For SrTiO3 (cubic perovskite), we seek the strain along [001] under uniaxial stress at which the volume per atom comes to 12.33 Å³ within 0.01 Å³, using PBE calculations in CP2K 2026.2. Calculations are available only at 0, +1, +2 and +3 %, so the answer must be chosen from these settings.

The first run, at 0 %, gives 12.27 Å³. It is known that stretching a crystal usually gives it more volume. The present value is too low, so the search moves to +1 % and obtains 12.33 Å³. This meets the target of 12.33 Å³ within the tolerance, and no further runs are needed.